### A crystal with the wanted substitution energy among point defects in crystals that contain carbon

Using Quantum ESPRESSO 7.5 with PBEsol, candidates among 13 point defects in crystals that contain carbon are calculated one by one until one has a substitution energy of 1.3 eV, within 0.2 eV. Known change in volume per atom values for the candidates, from earlier calculations:

```
candidate,crystal structure,defect,change in volume (%)
TiMoCN,P3m1,"W-doped, cell of 36 atoms",0.107
MoSiC2,P3m1,"N-doped, cell of 48 atoms",-0.391
TiC,rock salt,"Bi-doped, cell of 32 atoms",3.675
YC2,I4/mmm,"O-doped, cell of 24 atoms",-0.287
TiTaCN,R3m,"P-doped, cell of 28 atoms",3.508
Zr5HfCN5,P3m1,"S-doped, cell of 36 atoms",2.548
AlGaCO,P3m1,"Zn-doped, cell of 36 atoms",-0.016
Nb2W3C2N3,P3m1,"P-doped, cell of 40 atoms",1.987
HfNbCN,P3m1,"O-doped, cell of 36 atoms",0.096
TiNbInC,P-6m2,"Pb-doped, cell of 32 atoms",0.369
GeC,zinc blende,"P-doped, cell of 32 atoms",-1.419
HfMoC,P31m,"Si-doped, cell of 27 atoms",3.548
ZrNbCN,P4/mmm,"P-doped, +3.6% biaxial strain in the (001) plane, cell of 32 atoms",1.615
```

Guide for the choice: in earlier results for point defects in crystals that contain carbon, change in volume per atom and substitution energy mostly rise together.

The first calculation, for N-doped MoSiC2, gives -1.8 eV. The result is below target. Next comes P-doped ZrNbCN, whose change in volume per atom is larger at 1.615 %, and it gives 0.3 eV. On a linear estimate, the required change in volume per atom is about 2.570 %. The nearest remaining crystal, S-doped Zr5HfCN5 with 2.548 %, gives 2.1 eV. Linear estimate: target at a change in volume per atom near 2.133 %. Of the remaining candidates, P-doped Nb2W3C2N3 at 1.987 % comes closest. Result: 1.0 eV. Closest so far: P-doped Nb2W3C2N3, at 1.0 eV. The search rule and the results point to a change in volume per atom from 1.987 % to 2.548 % for the wanted crystal, and no untried candidate has one in that range. Search closed after four runs with no crystal found.